We searched 10 crystals that contain sulfur for one with a formation energy of -0.4326 eV/atom, within 0.0300 eV/atom, computing the formation energy of each candidate in turn with PBEsol in VASP.

Below, each candidate is shown with its known mean atomic mass.

```
candidate	structure	mean atomic mass (u)
NaLaTi2S6	P4/mmm	45
IrS2	Pa-3	85
HfSnS4	P2_1	71
ZnAg2SiS4	Pc	55
Li2Nb3TeS6	Amm2	51
Cd2Sn2Te3S	Pmmm	110
NaCuS	P4/nmm	40
Zn3CdHg2S6	Cm	75
GaCuS2	Ama2	49
Si2SnS5O	P1	39
```

Among crystals that contain sulfur, a higher mean atomic mass has mostly gone with a higher formation energy in earlier results, and this guides which candidate to try. The search began with GaCuS2, with a result of -0.5724 eV/atom. This is too low, so we turned to a crystal with a higher mean atomic mass: ZnAg2SiS4, whose mean atomic mass is 55 u, gives -0.5132 eV/atom. A straight line through the last two results puts the target at a mean atomic mass of about 63 u. Of the remaining candidates, HfSnS4 (71 u) comes nearest, and it gives -0.8798 eV/atom. With HfSnS4 the value moved the wrong way, so the mean atomic mass is not the only factor at work, and we carried on with the remaining candidates. Since the result is too low, we chose Cd2Sn2Te3S, whose mean atomic mass is higher at 110 u, and obtained -0.3096 eV/atom. This is too high, so we turned to a crystal with a lower mean atomic mass: IrS2, whose mean atomic mass is 85 u, gives -0.4200 eV/atom. With this the target of -0.4326 eV/atom is met within the tolerance, and this crystal is the answer.